# Selection among crystals of space group Pm-3m by longitudinal speed of sound

Problem: from 10 crystals of space group Pm-3m, find a crystal with a longitudinal speed of sound of 6.23 km/s (tolerance 0.20 km/s). The longitudinal speed of sound is computed with r2SCAN in the unnamed plane-wave code for one candidate at a time.

The mean atomic mass of each candidate is already known and listed below.

```
candidate  mean atomic mass (u)
Zr4CN3                    52.37
NbSi3N4                   29.15
Sr4Te3S                   95.67
ZrHf3N4                   85.34
CdPb3Te4                 155.55
TaO                       98.47
Yb4SeS3                  108.42
CaB6                      14.99
Sn3PbSe4                 109.90
CsRb3H4                   49.17
```

For crystals of space group Pm-3m, earlier results suggest that a higher mean atomic mass usually comes with a lower longitudinal speed of sound, so the choice follows that trend.

The first candidate is CdPb3Te4. Its longitudinal speed of sound comes out as 3.08 km/s.

Since the value falls short of the target, we turn to a crystal with a lower mean atomic mass, Yb4SeS3 (108.42 u). Its result is 4.06 km/s.

The result is below the target. The next candidate should have a lower mean atomic mass, and ZrHf3N4 (mean atomic mass 85.34 u) gives 6.41 km/s.

With a result this close to 6.23 km/s, this crystal is the one looked for, and the search is complete.